# Tuning the mean nearest-neighbour distance of Zr2Fe3Ge (P6_3/mmc) by biaxial strain in the (0001) plane

The question considered here is the biaxial strain in the (0001) plane at which Zr2Fe3Ge (P6_3/mmc) attains a mean nearest-neighbour distance of 2.5251 Å, with a tolerance of 0.0020 Å. Calculations with LDA, carried out in VASP, are used to answer it. Calculations are available only at -3.6, -2.4, -1.2 and 0 %.

Initially, a run is made at −3.6 %. It returns 2.4936 Å. Because stretching a crystal usually moves its atoms apart, a value that is too low points to −1.2 % as the next setting. This run gives 2.5239 Å. This satisfies the tolerance. The search therefore ends, having required two runs in total.